To find a shear modulus of 51.2 GPa, within 4.0 GPa, among 11 crystals that contain rhenium, we calculate the shear modulus of single candidates in turn, with PBEsol in the unnamed plane-wave code.

We start from values of formation energy that were already calculated for every candidate:

```
candidate,structure,formation energy (eV/atom)
Ca2LiReO6,Fm-3m,-2.34
Ba2LiReO6,Fm-3m,-2.46
TaReMoP3,P-6,-0.70
TaRe2,CdI2 type,-0.04
Sr2LiReO6,Fm-3m,-2.43
ReTeS,F-43m,-0.43
TiRe2,P6_3/mmc,-0.18
Re3W,P4/mmm,0.21
Zr2Nb2ReW,C2/m,-0.17
Zr2V2ReW,C2/m,-0.24
Sr2VReS6,Fm-3m,-1.03
```

A useful guide comes from earlier results for crystals that contain rhenium. Those with a higher formation energy mostly have a higher shear modulus, so we pick candidates with this in mind.

Starting with Zr2Nb2ReW, we obtain 70.1 GPa.

Too high, then, and so the next candidate should have a lower formation energy. We take TaReMoP3 (−0.70 eV/atom) and find 136.8 GPa.

Contrary to the rule of thumb, TaReMoP3 took us further from the target. The formation energy is evidently not the only factor, so we carry on. Since we are above the target, we choose a crystal with a lower formation energy. Ba2LiReO6, at −2.46 eV/atom, gives 49.3 GPa.

This crystal meets the requirement, which completes the search.